**Screening sheets that contain manganese for a given net spin moment per atom**

The aim is to find which of 8 sheets that contain manganese has a net spin moment per atom of 0.911 μB, within 0.020 μB. The net spin moment per atom is calculated for one candidate at a time with PBEsol in VASP.

Earlier calculations provide the density of states near the Fermi level for all candidates, as listed below.

| candidate | DOS within 0.2 eV of the Fermi level (states/eV per atom) |
|---|---|
| MnFeTe2 | 0.62 |
| Mn2GeO2 | 0.49 |
| MnTe | 0.68 |
| Mn2FeO6 | 0.61 |
| MnBrO | 0.36 |
| MnGeP2Te6 | 0.55 |
| MnPSe3 | 0.41 |
| MnS | 0.69 |

For sheets that contain manganese, earlier results indicate that the net spin moment per atom is mostly smaller when the density of states near the Fermi level is higher. This rule guided the next choice.

The first calculation is for MnGeP2Te6 and gives 0.114 μB. Because the result is too low, MnBrO is calculated next, as its density of states near the Fermi level of 0.36 states/eV per atom is lower. It gives 1.333 μB. From the last two results, a linear estimate gives roughly 0.43 states/eV per atom for the density of states near the Fermi level. The candidate left that comes nearest is MnPSe3 (0.41 states/eV per atom). It gives 0.905 μB. This crystal is therefore the one that was looked for.